The goal is the biaxial strain in the (0001) plane at which WMo2 (CdI2 type) has a minimum optical phonon frequency of 154 cm⁻¹, to within 1 cm⁻¹. Runs use EAM in LAMMPS 22 Jul 2025. Only the settings 0, +1.2, +2.4 and +3.6 % are available for runs.

At +3.6 %, the calculation gives 146 cm⁻¹.

Since the first run already sat at the end of the range and fell short of the target, only settings on one side are left. Next is +2.4 %: 150 cm⁻¹.

A straight line through the last two runs reaches the target at about +1.2 %. The nearest available setting is +1.2 %, which gives 154 cm⁻¹.

That is close enough to the target of 154 cm⁻¹, and no further runs are needed.